Here is how I searched 8 crystals of space group R-3m for a bulk modulus of 55 GPa, within 7 GPa. The runs used PET-OMAD-S in UPET, one candidate at a time.

Here is the mean nearest-neighbour distance of each candidate from earlier calculations.

```
candidate   mean nearest-neighbour distance (Å)
Ca4Au2PbBi                               3.1157
LiYS2                                    2.6921
LiYSe2                                   2.8023
LiYTe2                                   3.0050
Sc4AlN5                                  2.1847
Ti2Ta2VC5                                2.1506
CaZrBi2                                  3.0306
Cu5Pt3                                   2.6073
```

Among crystals of space group R-3m, a larger mean nearest-neighbour distance mostly goes with a lower bulk modulus. That guides the choice here. I started with LiYTe2, which gave 30 GPa. The value was too low, so the next candidate needed a smaller mean nearest-neighbour distance. LiYSe2 has 2.8023 Å. Its result was 43 GPa. A straight line through the last two results puts the target at a mean nearest-neighbour distance of about 2.6152 Å. Of those left, Cu5Pt3 comes nearest, at 2.6073 Å. It gave 190 GPa. A linear estimate from the last two results points to a mean nearest-neighbour distance near 2.7864 Å. The closest remaining candidate is LiYS2 (2.6921 Å). The result was 51 GPa. That matches 55 GPa within the tolerance. This is the one. It took four runs.